Tuning the density of ZrTaCN (P3m1) by strain along [1-100] under uniaxial stress

For ZrTaCN (P3m1), we look for the strain along [1-100] under uniaxial stress that gives a density of 10.37 g/cm³ within 0.01 g/cm³. The density is calculated with r2SCAN+D3(BJ)-ATM, using the unnamed plane-wave code. Only the following settings can be used in a run: -2.4, -1.2, 0, +1.2 and +2.4 %.

We start at 0 %. The result is 10.45 g/cm³.

The next run uses +1.2 % and gives 10.37 g/cm³. This choice follows from two facts: the value so far is too high, and stretching a crystal usually lowers its density. This lies within the tolerance around the target, and the search is complete after two runs.